For Ba3Mo2O7 (I4/mmm), the biaxial strain in the (110) plane is varied until the volume per atom is 14.226 Å³ within 0.030 Å³. Each run is a PBEsol calculation in VASP 6.6.1. We can run at -3, -2, -1 and 0 %, nothing in between.

Run one is at 0 % and gives 14.413 Å³. Stretching a crystal usually gives it more volume. With the current value too high, that points to −2 %, which gives 14.058 Å³.

The last two runs give a linear estimate of about −1.1 %. Nearest available: −1 %, with 14.234 Å³. The search ends with this run, as the result lies within the tolerance.